Which of 9 crystals of space group P3m1 has a mean nearest-neighbour distance of 1.9810 Å, within 0.0300 Å? We calculate the mean nearest-neighbour distance for one candidate at a time, with CHGNet 0.3.0 in the chgnet package.

The known values of the mean atomic mass are these:

```
candidate,mean atomic mass (u)
ZnCdTe2,108.2
Ga2PN,46.1
YAl7N8,24.4
Ga3AsP2,57.7
AlGa2P3,43.2
GaInSb2,107.0
Zn2SeS,60.4
Cd2HgSeS2,94.8
MgZnSeS,50.2
```

We choose the next candidate with a rule from earlier results. For crystals of space group P3m1, the mean nearest-neighbour distance is mostly larger when the mean atomic mass is higher.

The search begins with MgZnSeS, which gives 2.4355 Å. This is too high. So we pick a crystal with a lower mean atomic mass: YAl7N8, with 24.4 u. It gives 1.9147 Å. The value is below the target. Next comes AlGa2P3, whose mean atomic mass is higher at 43.2 u. The result is 2.3798 Å. The search is over, and it found nothing. By the results and the search rule, the mean atomic mass of the wanted crystal should be between 24.4 u and 43.2 u. No untried candidate has a value there. The best result was that of YAl7N8, which gave 1.9147 Å.